Among 14 films that contain sulfur, we look for an ionisation energy of 5.021 eV within 0.070 eV. Candidates are run one after another, with HSE06 in VASP. Geometries were taken from an earlier relaxation with PBE. Earlier calculations provide the following values of band gap for the candidates.

```
candidate        crystal structure                   film  band gap (eV)
Ge5S2O8(001)                     –  9 Å, S at the surface           2.72
HfPbS3(010)                   Pnma                  5.7 Å           2.60
Ba2S3(110)                  I4_1md                  8.6 Å           3.11
NaS(10-10)                   P-62m                 11.1 Å           1.45
Cu3AuSO(11-20)                 R3m                  6.6 Å           2.19
CdHgS2(11-20)                  R3m                  4.2 Å           2.52
Sn2Pb3S5(010)                 C2/m                  8.4 Å           1.69
PbS(110)                 rock salt                 12.7 Å           1.79
SnPbTeS(010)                    Cm                  8.8 Å           1.47
Al4TeC2S(11-20)                  –  7 Å, S at the surface           1.82
Sn2SeS(11-20)                 R-3m                  4.2 Å           1.90
MgMnS2(010)                     Cm                  7.3 Å           2.50
MgSnPb4S6(110)                P2/m                  7.2 Å           2.01
Mg5Te2S3(100)                I-4m2                  6.4 Å           2.75
```

In films that contain sulfur, a higher ionisation energy mostly goes with a larger band gap, according to earlier results. This guides the search.

First candidate: SnPbTeS(010), with 4.891 eV.

Too low. Next is PbS(110), whose band gap is larger, at 1.79 eV. The result is 5.026 eV.

That matches 5.021 eV. The search ends after two runs.